### Identifying a crystal with a specified maximum zone-centre phonon frequency without LO shift among crystals of space group P3m1

Among 14 crystals of space group P3m1, we searched for one with a maximum zone-centre phonon frequency without LO shift of 284 cm⁻¹ to within 10 cm⁻¹. Each candidate was calculated in turn with PET-OMat-S+D3(BJ) as implemented in UPET. Earlier calculations provide the volume per atom for every candidate. These values are given in the following table.

| candidate | volume per atom (Å³) |
|---|---|
| Ga2Tl2Se3S | 26.7 |
| MgCdSeS | 25.5 |
| Ga5InAs6 | 23.9 |
| GaIn3Se2S2 | 26.6 |
| MgZnSe2 | 24.3 |
| Be2BiI | 25.2 |
| MgZnO2 | 12.0 |
| ZnCdSeS | 23.9 |
| GaIn2Sb3 | 33.0 |
| Ga3InTe2Se2 | 28.4 |
| Mo2TeS3 | 18.9 |
| GaInS2 | 23.7 |
| Zn2HgTe3 | 30.4 |
| ZrPCl | 22.7 |

Among crystals of space group P3m1, a larger volume per atom mostly goes with a lower maximum zone-centre phonon frequency without LO shift, according to earlier results. We use this to guide the search. MgCdSeS was calculated first and gave a maximum zone-centre phonon frequency without LO shift of 339 cm⁻¹. With the result above the target, we turned to Ga2Tl2Se3S, whose volume per atom of 26.7 Å³ is larger. It yielded 264 cm⁻¹. Since the value was below the target, we chose a crystal with a smaller volume per atom. The choice was GaIn3Se2S2, at 26.6 Å³, which gave 281 cm⁻¹. It is therefore the crystal that was looked for. The search required three runs.